### Step by step: setting the volume per atom of Al2SeS (P-6m2) with the biaxial strain in the (0001) plane

For Al2SeS (P-6m2), we want to find the biaxial strain in the (0001) plane at which the volume per atom comes to 22.704 Å³, within 0.050 Å³. We answer this with calculations using PBE+D3(BJ) in CP2K 2026.2. We cannot choose any setting we like here. The only ones we can run are -1.6, -0.8, 0, +0.8 and +1.6 %.

We begin at 0 %. This first run gives 22.817 Å³. At this point the result is too high. Here a basic fact helps us: stretching a crystal usually gives it more volume. Following it, we choose -1.6 % for the next run and obtain 22.272 Å³.

Since the target is between what we found at -1.6 % and at 0 %, we next run at -0.8 %, which sits between these settings. The result is 22.546 Å³. Between -0.8 % and 0 % there is no further setting to try, and the target of 22.704 Å³ falls between their results. Since neither lies within the tolerance, no setting matches. Of the two, 0 % comes closest, giving 22.817 Å³. Joining the two results by a straight line, we would reach the target at about -0.33 %.

The table below lists every run described above, in the order in which it was made.

| strain (%) | volume per atom (Å³) |
|---|---|
| 0 | 22.817 |
| -1.6 | 22.272 |
| -0.8 | 22.546 |